Question: which of 10 crystals that contain selenium has a density of 5.68 g/cm³, within 0.10 g/cm³? The density is calculated for one candidate at a time, with r2SCAN in the unnamed plane-wave code.

Known mean atomic masses of the candidates:

```
candidate         structure  mean atomic mass (u)
Pb2SeS               P4/mmm                 131.4
TiPbSe3                P4mm                  98.4
Zn6SeS5                P31m                  52.6
Zn6Se5S                P31m                  68.3
SiSe2                P3_221                  62.0
Lu2SeS               P4/mmm                 115.2
GeSb2Se4              I-4m2                  90.3
Pb2SeS               P4/nmm                 131.4
BaTiSe3    cubic perovskite                  84.4
ZnSe              rock salt                  72.2
```

Among crystals that contain selenium, a higher mean atomic mass mostly goes with a higher density, according to earlier results. The choice follows this.

First candidate: BaTiSe3, with a density of 5.43 g/cm³.

The result lies below the target. The next candidate therefore has a higher mean atomic mass: GeSb2Se4, at 90.3 u, which gives 5.74 g/cm³.

Close enough to 5.68 g/cm³, so this crystal is the answer. Stopped after two runs.